Screening crystals of space group Cc that contain nitrogen for a set effective electron mass

The task: find, among 11 crystals of space group Cc that contain nitrogen, a crystal whose effective electron mass comes within 0.060 mₑ of 0.249 mₑ. VASP computes one candidate after the other with PBEsol. Earlier work has calculated the band gap for all candidates. The table lists them.

```
candidate,band gap (eV)
Si3Sn3N8,1.421
HfSiN2O,3.753
ScAlGaN3,3.108
Hf2SiN4,2.215
Si3GeSn2N8,1.972
Ti2SiN4,1.335
ZnInSiN3,1.557
HfSi3Ge2N8,2.992
Ga3P2N,1.073
ZrSiN2O,3.362
Zn3GaBN4,0.739
```

Earlier results for crystals of space group Cc that contain nitrogen show that those with a larger band gap mostly have a larger effective electron mass as well. This trend guides the choice of candidates.

1. The first candidate is Si3GeSn2N8, and its effective electron mass comes out at 0.366 mₑ.
2. To bring the value down, we try ZnInSiN3, with a band gap of 1.557 eV, which is smaller. It returns 0.228 mₑ.

ZnInSiN3 meets the target with 0.228 mₑ, after two runs.